This search looks for the strain along the line at right angles to a shortest lattice vector under uniaxial stress at which the minimum direct gap of InSe (single layer) equals 2.07 eV, with a tolerance of 0.01 eV. The calculations are done with HSE06@PBE in GPAW. All structures had been relaxed with PBE before these calculations. Results can be obtained at -1.6, -0.8, 0, +0.8 and +1.6 %, but not at intermediate settings.

At -1.6 %, the starting point, the result is 2.18 eV. A value too high at the extreme setting leaves settings on one side only. Of these, 0 % comes next. Its result is 2.07 eV. The target is reached at 0 %, which gives 2.07 eV.